One candidate at a time, the effective hole mass is calculated with PBEsol in GPAW until one of 10 crystals of space group P-1 gives 3.225 mₑ within 0.060 mₑ.

Known band gap per candidate, taken from previous calculations:

| candidate | band gap (eV) |
|---|---|
| SrFe2P4O14 | 0.484 |
| ZrHfSn2O8 | 2.641 |
| PdPt3Se4S4 | 0.592 |
| K2SnSe3 | 1.618 |
| TiSiSn2O8 | 1.872 |
| CaC2 | 1.189 |
| Zr2HfSnO8 | 2.615 |
| Y2TaNbO8 | 3.507 |
| Ca2MgAs2H4O10 | 3.995 |
| Na3Y3Se2S4 | 1.987 |

The choice of candidate relies on earlier results for crystals of space group P-1, in which a larger band gap mostly came with a larger effective hole mass. First run on ZrHfSn2O8: 1.709 mₑ. A larger band gap should raise the result. Candidate Ca2MgAs2H4O10 (3.995 eV) gives 3.196 mₑ. This crystal meets the target within tolerance, found after two runs. End of search.